# Step by step: screening crystals that contain tungsten for their density of states near the Fermi level

Our question: among 11 crystals that contain tungsten, which one has a density of states near the Fermi level of 0.36 states/eV per atom, to within 0.03 states/eV per atom? Each candidate is calculated separately with PBE in Quantum ESPRESSO. The structures used here were relaxed beforehand with r2SCAN, another method. Each candidate's mean atomic mass is known in advance and appears in the table.

| candidate | structure | mean atomic mass (u) |
|---|---|---|
| TaW2N3 | R32 | 98.4 |
| NbWCN | Pmma | 75.7 |
| WSiC2 | P6_3mc | 59.0 |
| TaW | P3m1 | 182.4 |
| ZrWGe2 | P-6m2 | 105.1 |
| NbWC | P4/nmm | 96.3 |
| ZrWC2 | P-6m2 | 74.8 |
| HfWN2 | P-6m2 | 97.6 |
| Ta3W3C2N | P3 | 125.8 |
| NbW | P4/nmm | 138.4 |
| TiW | P3m1 | 115.9 |

For crystals that contain tungsten, earlier results suggest that a higher mean atomic mass usually goes with a higher density of states near the Fermi level. This helps us decide which candidate to try.

To begin, we take ZrWGe2, which gives 0.89 states/eV per atom. Too high. The next candidate should have a lower mean atomic mass, so we take WSiC2, at 59.0 u, and get 0.35 states/eV per atom. This lies within the tolerance, so the search ends with this crystal.